At what pressure does the band gap of Si3GeO8 (Immm) come to 4.16 eV, within 0.02 eV? To answer this, we ran calculations with PBEsol in the unnamed plane-wave code at a sequence of settings. The set of settings we were able to run comprises 0, 2, 4, 6 and 8 GPa and nothing else.

A first run at 0 GPa yielded 3.81 eV. Since the first result was too low and had come from a setting at the edge of the range, every remaining candidate lay on a single side of it. The search moved to 4 GPa, and this run gave 3.99 eV.

The last two runs, joined by a straight line, point to about 7.8 GPa. At 8 GPa, the nearest setting we could use, the calculation gave 4.15 eV. That is close enough to the target of 4.16 eV, and no further runs were needed.